### Worked example: the strain along [110] under uniaxial stress at which Ba2NbRuO6 (P4/mmm) reaches a given volume per atom

The task is to find the strain along [110] under uniaxial stress at which Ba2NbRuO6 (P4/mmm) has a volume per atom of 13.125 Å³, within 0.009 Å³. Each trial is a PBEsol calculation in VASP. The calculations can be carried out only at the following settings: 0, +1, +2 and +3 %.

Starting at 0 %, the result is 13.062 Å³. As the current value is too low and stretching a crystal usually gives it more volume, the search moves to +1 %. This gives 13.121 Å³. This is within the tolerance, so the search stops here.